### Targeting a prescribed lattice parameter c of Zr2TiPb3O9 (Cmmm) via the pressure

Objective: the pressure at which Zr2TiPb3O9 (Cmmm) has a lattice parameter c of 4.0263 Å, to within 0.0040 Å. Method: PBEsol as implemented in VASP. Calculations are available only at the following settings: 0, 3, 6 and 12 GPa.

The first run, at 0 GPa, gives 4.0505 Å. It is known that pressure usually shortens the lattice parameters. As the value so far is too high, the search moves to 6 GPa, which gives 4.0049 Å.

The linear estimate is 3.2 GPa. The nearest setting, 3 GPa, is calculated next and gives 4.0270 Å. As this is within tolerance of the target value, no further runs are needed.